Calculations with r2SCAN in VASP 6.6.1 are used to find, among 10 crystals of space group P6_3mc, one whose effective electron mass is 0.65 mₑ within 0.02 mₑ. Candidates are taken one at a time.

The table below gives the band gap of each candidate, taken from earlier calculations.

```
candidate  band gap (eV)
AlGa2As3           1.215
K2NaSb             0.747
K6ZnS4             2.396
Ba3AlPO7           3.809
TaGaC2             0.703
HfSiO4             5.382
Zn3TeSe2           1.071
Si2SnC3            1.358
Cd4HgSe5           0.532
CdPbSeS            1.417
```

For crystals of space group P6_3mc, previous results indicate that the band gap and the effective electron mass tend to rise together, a larger band gap mostly accompanying a larger effective electron mass. The next candidate is chosen with this in mind.

Beginning with CdPbSeS, the result is 0.32 mₑ.

Since the result falls short of the target, Ba3AlPO7 is chosen next for its larger band gap of 3.809 eV. Its value is 0.57 mₑ.

Too low, so the search moves to a larger band gap. HfSiO4, at 5.382 eV, yields 0.64 mₑ.

Being within the tolerance, this crystal satisfies the search, and no further candidates are examined.